The task in this entry is to find the biaxial strain in the (10-10) plane at which the minimum direct gap of SiO2 (P6_222) comes to 7.44 eV, with a tolerance of 0.02 eV. I use HSE06@PBE in GPAW. The structures used here had been relaxed beforehand with PBE, not with the method of the calculations themselves. For this question I am restricted to runs at -3, -1.5, 0, +1.5 and +3 %.

A first calculation at 0 % yields 7.57 eV.

The value is above the target. A single run does not tell me the direction, so I try +3 % next and get 7.26 eV.

Drawing a straight line through the two latest results, I expect the target at roughly +1.3 %. The nearest setting I can use is +1.5 %. It gives 7.44 eV.

The result falls inside the tolerance, and I stop the search at this point.